For GaInN2 (P3m1), the task is to tune the strain along [0001] under uniaxial stress until the band gap is 0.245 eV, within 0.006 eV. Each setting is calculated with PBEsol in Quantum ESPRESSO 7.5. The calculations can be done at -1, -0.5, 0, +0.5 and +1 % and at no other settings.

A first run at +1 % yields 0.149 eV.

The first run already used the setting at the end of the range, and its value came out too low. Only settings on one side remain, so the next run used +0.5 %, which gave 0.182 eV.

A straight line through the last two runs reaches the target at about −0.45 %. The nearest setting available is −0.5 %, and it gives 0.243 eV.

That meets the target of 0.245 eV within the tolerance, which ends the search after three runs.